# Biaxial strain in the (0001) plane needed for a given volume per atom in NbN (WC type)

We look for the biaxial strain in the (0001) plane that brings the volume per atom of NbN (WC type) to 10.529 Å³, within 0.020 Å³, using PBE calculations in the unnamed code. The accessible settings are limited to -2.4, -1.6, -0.8 and 0 %.

First run: 0 %, giving 10.944 Å³.

-0.8 % is chosen next, because the value is too high and stretching a crystal usually gives it more volume. It gives 10.800 Å³.

The last two runs give a linear estimate of about -2.31 %. At -2.4 %, the nearest available setting, the result is 10.519 Å³.

This matches the target of 10.529 Å³ within the tolerance, so the search ends after three runs.